Which of 14 crystals of space group P4mm that contain palladium has an elastic constant C13 of 60.77 GPa, within 5.00 GPa? The candidates are calculated one by one with PET-OMat-S in UPET. The table below gives, for each candidate, the formation energy from earlier calculations.

```
candidate    formation energy (eV/atom)
Ba2Pd4Sb3P                        −0.71
Ni2PdPt                           −0.02
AlGaNiPd                          −0.60
PdPtSiGe                          −0.43
CaZrPd6B                          −0.66
ZrInAuPd                          −0.52
MnFe3Co2Pd2                       −0.05
Co2Pd2RuSi5                       −0.35
Fe2Co3Pd3                         −0.03
Pd3PtSi4                          −0.51
FePdRh2                            0.00
MnFe3Ni3Pd                        −0.04
Ba2Pd4Bi3P                        −0.56
Ni3PdPt4                          −0.05
```

For crystals of space group P4mm that contain palladium, earlier results indicate that the elastic constant C13 is mostly higher where the formation energy is higher. The choice of the next candidate follows this. The search begins with MnFe3Co2Pd2, which gives 147.35 GPa. Since the value is too high, a candidate with a lower formation energy follows, namely Ba2Pd4Bi3P with −0.56 eV/atom. The calculation gives 39.87 GPa. A straight line through the last two results puts the target at a formation energy of about −0.46 eV/atom. Of the remaining candidates, PdPtSiGe comes nearest (−0.43 eV/atom), and it gives 113.57 GPa. A straight line through the last two results puts the target at a formation energy of about −0.52 eV/atom. Of those left, ZrInAuPd comes nearest (−0.52 eV/atom), and it gives 59.48 GPa. Having reached the target after four runs, the search ends with this crystal.